## Finding the biaxial strain in the (001) plane that gives SiC7 (P-43m) a target volume per atom

The target is a volume per atom of 6.85 Å³ for SiC7 (P-43m), with a tolerance of 0.02 Å³. We vary the biaxial strain in the (001) plane and compute each setting with Tersoff in LAMMPS 22 Jul 2025. Runs are possible only at -1, 0, +1 and +2 %, and the search therefore stays within this set.

At 0 %, the first calculation yields 6.73 Å³.

So far the value is too low. We know that stretching a crystal usually gives it more volume. The next run therefore uses +1 % and returns 6.84 Å³.

This is close enough to the target of 6.85 Å³, and the protocol ends after two runs.